Searching films with (110) faces for a chosen electron affinity

Among 10 films with (110) faces, which one has an electron affinity of 3.36 eV (within 0.08 eV)? We compute candidates singly with vdW-DF-cx in SIESTA.

The table below lists the band gap for each candidate, taken from earlier calculations.

```
candidate       crystal structure                     film  band gap (eV)
Si(110)                   diamond          5.8 Å, H-capped           1.52
LiAlF4(110)                 P-43m                    5.9 Å           6.75
CaMgTe2(110)                    –   9 Å, Mg at the surface           0.87
SiGe(110)             zinc blende          9.8 Å, H-capped           1.17
CaTe(110)                       –   9 Å, Ca at the surface           1.80
ZnSnP2(110)                 I-42d                    7.9 Å           0.66
AgCl(110)                       –  10 Å, Ag at the surface           0.99
Li2O(110)            antifluorite                   13.1 Å           3.62
Cu2Ag3Cl5(110)                  –  10 Å, Cu at the surface           0.75
GaBi(110)             zinc blende                    4.5 Å           0.66
```

Earlier results on films with (110) faces guide the search. In that group, crystals whose band gap is larger mostly have a smaller electron affinity. The first candidate is ZnSnP2(110), and its electron affinity comes out as 4.42 eV. Too high, so we turn to a larger band gap and pick Si(110) (1.52 eV). The result is 3.43 eV. That matches the target 3.36 eV within the tolerance, and the search stops at this crystal after two runs.